Among 9 films that contain sodium, I searched for one with an ionisation energy of 4.390 eV, within 0.100 eV. The calculations used r2SCAN in GPAW 26.7.0, one candidate per run. I took structures that had already been relaxed with PBEsol. Earlier calculations give the band gap of each candidate. Here they are:

```
candidate          crystal structure                     film  band gap (eV)
Na3YCl6(11-20)                   R-3                   10.5 Å          5.032
NaH(001)                   rock salt                    7.2 Å          3.744
K2NaF3(110)                        –  11 Å, Na at the surface          5.491
NaBH4(001)                  P4_2/nmc                   14.5 Å          6.588
KNaH2(001)                         –  11 Å, Na at the surface          3.411
NaInI2(010)                        –  12 Å, Na at the surface          1.619
Na3Li2Zn5Sb5(100)                  –  11 Å, Li at the surface          0.362
NaLiGa2Te4(100)                  I-4                   10.1 Å          1.805
NaI(110)                   rock salt                   11.3 Å          3.928
```

The choice was guided by earlier results for films that contain sodium. In those, a larger band gap mostly came with a higher ionisation energy.

K2NaF3(110) came first. Its ionisation energy is 6.628 eV. That is too high. So the next candidate has a smaller band gap: NaLiGa2Te4(100), at 1.805 eV. It gives 5.455 eV. Too high, so I picked Na3Li2Zn5Sb5(100), whose band gap is smaller at 0.362 eV. Its result is 4.294 eV. This is the one. The search among the crystals stops here.